For La2O3 (P-3m1), the question is what pressure gives a lattice parameter c of 5.725 Å, within 0.010 Å. Runs at different settings were calculated in SIESTA with vdW-DF-C09. It should be kept in mind that runs are possible only at 0, 3, 6 and 9 GPa.

The first run, at 0 GPa, gives 6.017 Å. Because pressure usually shortens the lattice parameters, and the value at this point is too high, it makes sense to move to 3 GPa. This run gave 5.916 Å.

Following a straight line through the last two points, the target should be reached at about 8.7 GPa. At 9 GPa, the closest setting available, the result is 5.732 Å. This is within the tolerance of the target, so the search ends here.